Finding the strain along [001] under uniaxial stress that gives YNi2Si2 (I4/mmm) a chosen transverse strain

The question here is which strain along [001] under uniaxial stress brings the transverse strain of YNi2Si2 (I4/mmm) to −0.4 %, with a tolerance of 0.1 %. The runs were done with PET-OMat-S in UPET. Runs are possible only at the following settings: -2, -1, +1 and +2 %.

The search begins with a run at −2 %, which gives 0.7 %. Our value is too high. It is known that a crystal that is stretched in one direction usually shrinks across it. Following that, we try −1 % and obtain 0.4 %.

From the last two runs, a linear estimate places the target at about +1.7 %. At +2 %, the nearest available setting, we obtain −0.7 %. A linear estimate from the last two runs puts the target near +1.2 %. We run at +1 %, the closest setting available, and get −0.4 %. This result is close enough to −0.4 %, so we stop here.